# Mo2TeSeS2 (P3m1): finding the strain along [11-20] under uniaxial stress that gives the wanted volume per atom

For Mo2TeSeS2 (P3m1), which strain along [11-20] under uniaxial stress gives a volume per atom of 19.273 Å³? A result within 0.020 Å³ counts. We find out with PBE+D3(BJ) in VASP 6.6.1. The calculations can be done at -2, -1, 0, +1 and +2 %. No other settings are available.

The first try is at 0 %, and it gives 19.392 Å³.

The last value was too high. Since stretching a crystal usually gives it more volume, the right move is toward -2 %. The result there is 19.141 Å³.

A straight line through the last two runs reaches the target at about -0.9 %. The nearest available setting is -1 %. It gives 19.268 Å³.

The search ends here, after three runs, since this result meets the target within the tolerance.